Which of 12 films with (11-20) faces has an electron affinity of 4.223 eV, to within 0.100 eV? The electron affinity is obtained candidate by candidate from HSE06 calculations in VASP. Before these calculations, the structures had been relaxed using PBE. Values of band gap for the candidates, obtained in earlier calculations, are collected in the table below.

| candidate | crystal structure | film | band gap (eV) |
|---|---|---|---|
| ZnBe3Te2S2(11-20) | R3m | 9.6 Å | 2.6 |
| AlGaSbP(11-20) | P3m1 | 6.2 Å | 1.1 |
| ZnGeN2(11-20) | R3m | 9.7 Å | 1.2 |
| CdHgSeS(11-20) | R3m | 4.3 Å | 2.4 |
| In3SbP2(11-20) | P3m1 | 8.7 Å | 1.5 |
| Si3Sn(11-20) | R3m | 6.1 Å, H-capped | 2.1 |
| HgCdTe2(11-20) | P3m1 | 11.7 Å | 1.5 |
| CrCuS2(11-20) | R3m | 7.0 Å | 0.9 |
| ZnHgSe2(11-20) | P3m1 | 8.5 Å | 2.0 |
| NaCuCl2(11-20) | P3m1 | 8.1 Å | 3.7 |
| YAgF4(11-20) | R-3m | 7.9 Å | 4.7 |
| CsRbICl(11-20) | R3m | 10.2 Å | 4.5 |

Earlier calculations on films with (11-20) faces indicate that band gap and electron affinity mostly move in opposite directions: a larger band gap usually accompanies a smaller electron affinity. The candidates are chosen accordingly.

AlGaSbP(11-20) is taken first and gives 4.357 eV. The value lies above the target. The search therefore moves to ZnGeN2(11-20), with a larger band gap of 1.2 eV, and obtains 4.872 eV. The result for ZnGeN2(11-20) moved away from the target, contrary to the rule of thumb, so the band gap does not determine the outcome alone. The search continues. Since the result is too high, ZnHgSe2(11-20) is chosen next for its larger band gap (2.0 eV). Its calculation yields 4.230 eV. This crystal thus meets the target of 4.223 eV within the tolerance and ends the search after three runs.